The aim is to find the biaxial strain in the (001) plane at which the density of states near the Fermi level of TiNiSi (Pnma) reaches 0.567 states/eV per atom, within 0.005 states/eV per atom. This is determined with PBEsol calculations in VASP. Runs are available at -1.5, 0, +1.5 and +3 % and at no intermediate or further settings.

Starting at 0 %, the calculated value is 0.533 states/eV per atom.

Too low a value was obtained. With only one run the direction is unknown, so a second one is done at +1.5 %. It gives 0.564 states/eV per atom.

This is sufficiently close to the target of 0.567 states/eV per atom, so the search ends after two runs.